# The minimum direct gap of TiSiO4 (F-43m) as a function of pressure

I now ask what pressure brings the minimum direct gap of TiSiO4 (F-43m) to 4.36 eV, allowing a tolerance of 0.01 eV. To find out, I carried out a series of PBEsol calculations in Quantum ESPRESSO 7.5. The available data are limited to the settings 0, 1.5, 3 and 6 GPa.

A first calculation at 3 GPa yields 4.51 eV. As the value is too high and its dependence on the setting is not yet known, I made a second run at 6 GPa. It gives 4.64 eV.

A linear estimate from the last two results places the target near −0.5 GPa. I therefore ran at 0 GPa, the closest setting available, which gives 4.36 eV. That is close enough to 4.36 eV, and the search is complete.

All of the runs discussed so far appear in the table that follows, in the order in which I performed them.

| pressure (GPa) | minimum direct gap (eV) |
|---|---|
| 3 | 4.51 |
| 6 | 4.64 |
| 0 | 4.36 |